# Search across crystals that contain molybdenum for a given mean nearest-neighbour distance

The aim is to find, among 13 crystals that contain molybdenum, one with a mean nearest-neighbour distance of 2.66 Å within 0.01 Å. Candidates are calculated one by one using PBE+D3(BJ) in VASP 6.6.1.

For all candidates, the mean atomic mass is available in advance:

| candidate | mean atomic mass (u) |
|---|---|
| Nb2Mo2Se5S3 (P3m1) | 72.4 |
| TaMo3S8 (P-6m2) | 60.4 |
| W3MoSe5S3 (Cm) | 94.9 |
| ReMoSn2S8 (P3m1) | 64.7 |
| Mo4Te3SeS4 (P3m1) | 81.2 |
| Mo2TeS3 (Imm2) | 69.3 |
| V2WMoO10 (P-4) | 38.7 |
| TaW2MoSe8 (Pmm2) | 106.4 |
| MoPI (P-6m2) | 84.6 |
| NbW2MoS8 (Imm2) | 67.8 |
| NbWMo2S8 (Cm) | 60.4 |
| Mo4Te3Se3S2 (P3m1) | 89.0 |
| WMoTe3Se (P3m1) | 123.6 |

The choice of candidate is guided by earlier results for crystals that contain molybdenum: in these, the mean atomic mass and mean nearest-neighbour distance mostly rise together, so a higher mean atomic mass points to a larger mean nearest-neighbour distance.

The first candidate is NbWMo2S8, with a calculated mean nearest-neighbour distance of 2.41 Å. The last result is short of the target, so the search moves to MoPI, which has a higher mean atomic mass (84.6 u). It returns 2.61 Å. A straight line through the last two results puts the target at a mean atomic mass of about 90.7 u. Of the remaining candidates, Mo4Te3Se3S2 comes closest (89.0 u), and it gives 2.54 Å. Against the rule of thumb, Mo4Te3Se3S2 takes the value further from the target. Clearly the mean atomic mass is not all that matters, and the search goes on. As the value falls short of the target, a crystal with a higher mean atomic mass is chosen next. This is TaW2MoSe8, at 106.4 u, and the result is 2.54 Å. The result lies below the target. We therefore move to a higher mean atomic mass and try WMoTe3Se (123.6 u), which gives 2.66 Å. This crystal meets the target of 2.66 Å, which concludes the search after five runs.